To find the share of As replaced by P at which the band gap of B2SbAs (P-4m2) comes to 0.583 eV, give or take 0.010 eV, I did a series of PBEsol runs in Quantum ESPRESSO 7.5. Runs are possible at 0, 25, 50, 75 and 100 % and at no other settings.

Starting at 100 %, I get 0.498 eV. The next run uses 50 % and gives 0.688 eV. I chose it because the first run, made at the extreme setting, gave a result that was too low, so only settings on one side were left. From a linear estimate over the last two runs, the target should be near 78 %. The nearest setting I can use is 75 %: 0.579 eV. That is within the tolerance, so the search ends here.